Setting the biaxial strain in the (010) plane to hit a target band gap for W3MoS8 (Imm2)

The question was which biaxial strain in the (010) plane brings the band gap of W3MoS8 (Imm2) to 1.01 eV, give or take 0.01 eV. I answered it with LDA runs in SIESTA. I didn't relax the structures with the method used here. They had been relaxed with r2SCAN+D3(BJ) beforehand. Keep in mind that the settings are limited to -3, -2, -1 and 0 %.

The first run, at 0 %, gave 0.90 eV. The first run used a setting at one end of the range, and its value was too low. So only settings on one side are left. Next I tried −1 %. It gives 0.93 eV. A linear estimate from the last two runs puts the target near −3.7 %. I used −3 %, the closest setting available. The result was 1.02 eV. This lies within the tolerance of the target. The search took three runs.